The aim was to find the biaxial strain in its plane at which the maximum atomic spin moment of HfVS4 (single layer) reached 1.015 μB, within 0.004 μB. This was done with PBEsol calculations in FLEUR. The calculations were restricted to the settings 0, +1, +2 and +4 %, and no other values were accessible.

The first run, at 0 %, gave 0.927 μB.
Since the first run was at the limit of the range and gave too low a value, every remaining candidate lay on one side of it. The following run used +2 % and returned 0.979 μB.
Drawing a straight line through the last two results placed the target near +3.4 %. The closest setting available was +4 %, and it gave 1.014 μB.
Since this fell within the tolerance, the search stopped after three runs.